A search was made for the share of Br replaced by Cl that brought the lattice parameter a of PbBr2 (single layer) to 4.481 Å, within 0.005 Å, using calculations with PBE in GPAW 26.7.0. The calculations were restricted to 0, 33.3, 50, 83.3 and 100 %, and no other settings were available.

Starting at 83.3 %, the calculation gave a value of 4.392 Å. The value was below the target. To establish the direction of change, a second run was made at 50 %, and it gave 4.426 Å. Since the last step had not gone far enough, the next run was made beyond it, at 33.3 %, yielding 4.444 Å. The last step had gone in the right direction but not far enough, so the next run was made further on, at 0 %. It gave 4.482 Å. As this was within the tolerance, the search stopped at that point. Exactly 4.481 Å would be reached, by interpolation between the runs, at about 0.9 %.